Tuning the volume per atom of SrAg2Si2 (I4/mmm) by means of the biaxial strain in the (001) plane

This workflow searches for the biaxial strain in the (001) plane that brings the volume per atom of SrAg2Si2 (I4/mmm) to 19.10 Å³ (tolerance 0.05 Å³). Each run is a PET-OMAD-S calculation in UPET 0.3.1. The workflow supports runs at the following settings only: -2, -1, 0, +1 and +2 %.

A first calculation at 0 % returns 19.53 Å³.

Because stretching a crystal usually gives it more volume and the current value is too high, the workflow selects -2 % as the next setting. It returns 19.09 Å³.

This meets the target of 19.10 Å³ within the tolerance, which concludes the search.